Worked problem: a target maximum zone-centre phonon frequency without LO shift among crystals of space group P3m1 that contain arsenic

Problem: which of 13 crystals of space group P3m1 that contain arsenic has a maximum zone-centre phonon frequency without LO shift of 336.83 cm⁻¹, within 20.00 cm⁻¹? The maximum zone-centre phonon frequency without LO shift is calculated with r2SCAN in the unnamed plane-wave code, one candidate at a time.

From earlier calculations, the candidates have the bulk moduli shown in the table.

```
candidate    bulk modulus (GPa)
Al3GaIn2As6                  68
In3AsPN                      74
In6Sb3As2P                   50
Al5GaAs3N3                  108
Al2BiAs                      56
Al3SbAs2                     67
In3AsP2                      65
Ga4SbAs2P                    68
Al2GaSbAs2                   65
GaIn5SbAs5                   55
Al6Sb3As2P                   65
Al3AsPN                      99
Al3AsP2                      85
```

For crystals of space group P3m1 that contain arsenic, earlier results suggest that a higher bulk modulus mostly comes with a higher maximum zone-centre phonon frequency without LO shift. The candidates are picked with this in mind. The first candidate is Al2GaSbAs2, with a maximum zone-centre phonon frequency without LO shift of 371.36 cm⁻¹. Too high. Next is Al2BiAs, chosen for its lower bulk modulus of 56 GPa, and it gives 345.32 cm⁻¹. Match found. The search is complete after two runs.